Looking through crystals of space group P6_3/mmc for the right density

We had 10 crystals of space group P6_3/mmc and wanted one with a density of 8.89 g/cm³, give or take 0.20 g/cm³. Each candidate took its own LDA calculation in VASP, one after the other. What we knew going in was the mean atomic mass of each candidate, shown below.

| candidate | mean atomic mass (u) |
|---|---|
| LiCu2Sn | 63.19 |
| ZrInNi2 | 80.86 |
| Na2MgCd | 45.67 |
| Al3Co | 34.97 |
| Al3Ir | 68.29 |
| Cr2AlC | 35.75 |
| PbTe | 167.40 |
| Ir2Si | 137.51 |
| CaIn2 | 89.91 |
| Al3Rh | 45.96 |

The choice was guided by earlier results for crystals of space group P6_3/mmc, where those with a higher mean atomic mass mostly also had a higher density.

1. We started with Ir2Si, which gave 17.01 g/cm³.
2. The value was too high. Next came Na2MgCd, a crystal with a lower mean atomic mass (45.67 u), and it gave 2.95 g/cm³.
3. From the last two results, a straight line gave about 84.47 u as the mean atomic mass to aim for. Among the remaining crystals ZrInNi2 was closest, at 80.86 u, and it gave 8.84 g/cm³.

That matched the target of 8.89 g/cm³, and the search ended after three runs.